The task is to find a formation energy of -0.7765 eV/atom, within 0.0300 eV/atom, among 15 crystals of space group Im-3. Candidates are calculated one at a time using PBEsol in GPAW 26.7.0. Known values of the mean nearest-neighbour distance, from earlier calculations, are as follows:

\begin{tabular}{lr}
\hline
candidate & mean nearest-neighbour distance (Å) \\
\hline
Al12Mo & 2.7153 \\
Ga12Mo & 2.7466 \\
LaRu4P12 & 2.3501 \\
Al12W & 2.7193 \\
NbGa12 & 2.7794 \\
LaRu4As12 & 2.4838 \\
TiAl12 & 2.7454 \\
CeRu4Sb12 & 2.6440 \\
YOs4P12 & 2.3596 \\
NbAl12 & 2.7556 \\
Ga12W & 2.7534 \\
TiGa12 & 2.7737 \\
LaRu4Sb12 & 2.6535 \\
TaAl12 & 2.7589 \\
LaOs4P12 & 2.3660 \\
\hline
\end{tabular}

Earlier results for crystals of space group Im-3 show that those with a larger mean nearest-neighbour distance mostly have a higher formation energy. This guides the choice of candidates.

1. The first result, for CeRu4Sb12, is -0.3531 eV/atom.
2. Since the value is above the target, we turn to LaOs4P12, with a smaller mean nearest-neighbour distance of 2.3660 Å. It returns -0.7085 eV/atom.
3. The result exceeds the target. We move to a smaller mean nearest-neighbour distance and take LaRu4P12 (2.3501 Å), which yields -0.7782 eV/atom.

The target is met by LaRu4P12, at -0.7782 eV/atom.